### The thickness of a film with (11-20) faces that gives Al2SbAs (R3m) a chosen ionisation energy

For Al2SbAs (R3m), the ionisation energy depends on thickness of a film with (11-20) faces. The aim is a value of 5.384 eV, within 0.005 eV. The calculations are done with HSE06 in VASP 6.6.1. The structures came from an earlier relaxation. That relaxation used PBE. The settings at which a calculation may be performed are restricted to 6.3, 8.5, 10.6 and 12.7 Å.

Start at 6.3 Å. The result is 5.492 eV.

The first run used a setting at one end of the range. Its result was too high. Only settings on one side remain. The next run uses 10.6 Å. It gives 5.406 eV.

The result came closer to the target. The next run moves further, to 12.7 Å. It yields 5.384 eV.

This is within the tolerance. The search ends here.